## Matching the density of Fe (bcc) to a goal through the pressure

We want to find the pressure at which Fe (bcc) has a density of 8.426 g/cm³, give or take 0.010 g/cm³. To find it, we run PBE calculations in Quantum ESPRESSO. The available settings are limited to 0, 2, 4, 6 and 8 GPa.

At 0 GPa, the first calculation yields 8.134 g/cm³.

Our current value is too low, and pressure raises the density. The search therefore moves to 4 GPa, which gives 8.293 g/cm³.

From a straight line through the previous two runs, the estimate is about 7.3 GPa. The next run is at 8 GPa, as near to it as we can get, giving 8.430 g/cm³.

That is within the tolerance, so the search ends here.